The task is to find a crystal with a band gap of 0.68 eV, within 0.04 eV, among 8 crystals that contain indium. The band gap of each candidate is computed separately with r2SCAN in GPAW. Structural relaxation was carried out separately, with LDA, prior to these calculations. Each candidate's mean atomic mass, known in advance, is given below.

| candidate | structure | mean atomic mass (u) |
|---|---|---|
| GaInSb2 | P-4m2 | 107.0 |
| In3As2P | P3m1 | 87.5 |
| Al2InSb2As | I-4m2 | 81.2 |
| InAlN2 | R3m | 42.5 |
| GaIn3P4 | P-43m | 67.3 |
| InP | wurtzite | 72.9 |
| InCuO2 | P6_3/mmc | 52.6 |
| Y3AlGaIn3N8 | Cm | 51.2 |

For crystals that contain indium, earlier results indicate that the band gap is mostly smaller where the mean atomic mass is higher. The choice of candidates follows this trend.

The first candidate is InP. Its band gap comes out as 1.36 eV.

This result is too high. A crystal with a higher mean atomic mass is tried next. That is GaInSb2, with a mean atomic mass of 107.0 u. It gives 0.27 eV.

Linear estimate from the last two points: a mean atomic mass of about 94.2 u. The closest remaining candidate is In3As2P, at 87.5 u, which gives 0.47 eV.

This is too low, so a crystal with a lower mean atomic mass is tried next: Al2InSb2As, whose mean atomic mass is 81.2 u. It gives 0.87 eV.

The search for a crystal with 0.68 eV ends without a match. The rule and the results so far place the required mean atomic mass between 81.2 u and 87.5 u. No untried candidate has mean atomic mass in this range. The closest of the computed values was that of Al2InSb2As, namely 0.87 eV.